# Finding the right pressure for a target lattice parameter a of SrZrAl2O6 (R32)

We want to find the pressure at which SrZrAl2O6 (R32) has a lattice parameter a of 5.184 Å, to within 0.005 Å. The calculations use rigid-ion Morse in LAMMPS. Keep in mind that the runs are limited to 0, 4, 8 and 16 GPa.

Starting at 0 GPa, we obtain 5.286 Å. We are too high at the moment. Recall that pressure usually shortens the lattice parameters. Following that, we try 8 GPa next, which gives 5.230 Å. A straight line through the last two runs reaches the target at about 14.6 GPa. The nearest available setting is 16 GPa, and it gives 5.182 Å. This lands close enough to 5.184 Å, and we stop.

The table below lists all the runs described above, in the order they were made.

```
pressure (GPa),a (Å)
0,5.286
8,5.230
16,5.182
```